### Working out the biaxial strain in the (001) plane needed for a given volume per atom in Co3Ni3Pt2 (P-4m2)

The question was at which biaxial strain in the (001) plane the volume per atom of Co3Ni3Pt2 (P-4m2) would reach 11.776 Å³, within 0.020 Å³, and we answered it with PBEsol calculations in VASP 6.6.1. Only the settings -2, -1, 0, +1 and +2 % are admissible for the calculations.

Our first try was at +2 %, which came out at 11.881 Å³. At this point the value was too high. We knew that stretching a crystal usually gives it more volume, so we moved to 0 %, which gave 11.682 Å³. A straight line through the last two runs reached the target at about +0.9 %. The nearest setting available was +1 %, and it gave 11.783 Å³. That landed within the tolerance, which ended the search.